# Finding the pressure that gives Ge5Sn (Cm) the wanted mean nearest-neighbour distance

Our goal here: a mean nearest-neighbour distance of 2.4723 Å for Ge5Sn (Cm), within 0.0010 Å, by choosing the right pressure. All runs are done with PET-MAD-S 1.6 in UPET 0.3.1. Calculations are limited to this set: 0, 0.5, 1, 1.5 and 2 GPa.

We start at 1 GPa and get 2.4829 Å. We know that pressure usually brings the atoms closer together. With the current value too high, that points towards 1.5 GPa, and the run there gives 2.4762 Å. Fitting a straight line to the last two points gives about 1.79 GPa. The closest setting we can use is 2 GPa, with a result of 2.4698 Å. The search ends without a match. The results for 1.5 GPa and 2 GPa, which sit next to each other, bracket the target of 2.4723 Å, yet both miss it by more than the tolerance. 2 GPa is closer, at 2.4698 Å, and a linear estimate puts the target at about 1.80 GPa.